Search over biaxial strain in the (001) plane for a set volume per atom of AlInSbAs (Pmm2)

The question is which biaxial strain in the (001) plane brings the volume per atom of AlInSbAs (Pmm2) to 28.928 Å³, within 0.030 Å³. Calculations with PBEsol in CP2K answer it. Runs are possible only at -1, -0.5, 0, +0.5 and +1 %.

Starting at +0.5 % yields 29.320 Å³.

So far the result is too high. Since stretching a crystal usually gives it more volume, the next setting is -0.5 %. It gave 29.048 Å³.

Fitting a straight line to the last two points puts the target at about -0.94 %. The run at -1 %, the nearest option, gives 28.908 Å³.

This meets the target of 28.928 Å³ within the tolerance. The search stops after three runs.

The runs are collected below. They are listed in the order they were carried out.

```
strain (%)	volume per atom (Å³)
0.5	29.320
-0.5	29.048
-1	28.908
```